Which of 10 crystals that contain germanium has a minimum direct gap of 0.4 eV, within 0.1 eV? Candidates are calculated one at a time with r2SCAN+rVV10 in VASP 6.6.1.

The table below collects the volume per atom of each candidate, known from previous calculations.

```
candidate	volume per atom (Å³)
GeSb2Te3Se (Pm)	29.93
GeSb2S4 (R3m)	23.25
Ge2TeSe (Pmc2_1)	26.16
GeSnS4 (P-3m1)	21.39
Zr3Ge3N8 (R3)	12.64
Ge3Sn5O8 (Cm)	16.39
PtGeO2 (P4mm)	13.81
Ge5Sn3Se8 (P1)	25.10
GeSnTe2 (Pmn2_1)	30.29
Mg3GeO4 (Cm)	10.55
```

Among crystals that contain germanium, a larger volume per atom has mostly gone with a smaller minimum direct gap in earlier results, so the choice is made with that in mind. Zr3Ge3N8 is calculated first and gives 2.7 eV. Above target, so the next pick is GeSb2Te3Se, whose volume per atom, 29.93 Å³, is larger. Result: 0.4 eV. This is the crystal we were looking for, so the search stops here.